At which thickness of a film with (100) faces does the surface energy of ZrNiSi2 (Pmn2_1) come to 1.461 J/m², within 0.007 J/m²? Calculations with PBE in Quantum ESPRESSO 7.5 are used to answer this. Calculations are available only at the following settings: 3.9, 5.8, 7.7 and 9.7 Å.

The first run, at 9.7 Å, gives 1.327 J/m².
The search proceeds to 7.7 Å and obtains 1.338 J/m². This follows from the first run, made at the edge of the range, having returned too low a value, which left only one side to explore.
This is closer, but not yet close enough, so 5.8 Å is tried next, further in the same direction. It gives 1.409 J/m².
The step was in the right direction but fell short. A run further on, at 3.9 Å, yields 1.461 J/m².
The result agrees with the target of 1.461 J/m² within the tolerance, so the search stops here.